Runs with LDA in CP2K 2026.2 are used to find the pressure at which CdSiSbN (P3m1) reaches a lattice parameter c of 6.3948 Å. A deviation of up to 0.0020 Å is accepted. Calculations are available only at 0, 0.5, 1 and 1.5 GPa.

Run 1 is at 0 GPa and gives 6.4070 Å. A result that is too high calls for a change of setting. The change is chosen because pressure usually shortens the lattice parameters. 1 GPa is taken next. It yields 6.3825 Å. By a straight line through the last two results, the target lies at about 0.50 GPa. Of the available settings, 0.5 GPa is nearest. It yields 6.3944 Å. The target of 6.3948 Å is reached within the tolerance. The search ends after three runs.